**Finding a crystal with a chosen density among crystals of space group P6_3/mmc**

We search 15 crystals of space group P6_3/mmc for a density of 8.3 g/cm³, within 0.3 g/cm³. Each candidate needs its own calculation. These use PBE in GPAW. We already have the mean atomic mass of each candidate. The table shows these values.

```
candidate  mean atomic mass (u)
PdGe                      89.53
ZnPd3                     96.16
HgTe                     164.09
InAu2                    169.59
Al3Si                     27.26
CdSe                      95.69
ScGaO3                    32.54
LaLuO3                    72.38
LaCrGe3                   81.76
LuYO3                     62.37
InSn2N                    91.56
TiMn2                     52.58
Zr3Al3C5                  37.70
Pt2Si3                    94.88
NaBeAs                    35.64
```

Earlier results for crystals of space group P6_3/mmc show a trend. Those with a higher mean atomic mass mostly have a higher density. We use this to choose the next candidate.

CdSe is calculated first. Its density is 5.6 g/cm³.

This is too low. So we pick a crystal with a higher mean atomic mass: InAu2, with 169.59 u. It gives 14.3 g/cm³.

This is too high. So we pick a crystal with a lower mean atomic mass: ZnPd3, with 96.16 u. It gives 10.7 g/cm³.

Look at the range of mean atomic mass that the search points to. It runs from 95.69 u to 96.16 u. This range follows from the results so far and from the rule that guided the search. None of the remaining candidates lies in it. Of all crystals tried in the three runs, ZnPd3 came nearest, at 10.7 g/cm³. So the search ends without finding the wanted crystal.